**AlSb (zinc blende): adjusting the thickness of a film with (110) faces to set the electron affinity**

Runs with PBE in VASP 6.6.1 were used to locate the thickness of a film with (110) faces at which the electron affinity of AlSb (zinc blende) equals 4.829 eV to within 0.040 eV. The set of possible settings is fixed: 6.6, 11, 15.4 and 19.8 Å.

Starting at 11 Å, the result is 4.260 eV.

This falls short of the target. A second run at 6.6 Å is needed to see which way to move, and it gives 4.857 eV.

The value is acceptably close to 4.829 eV, so no further runs are needed.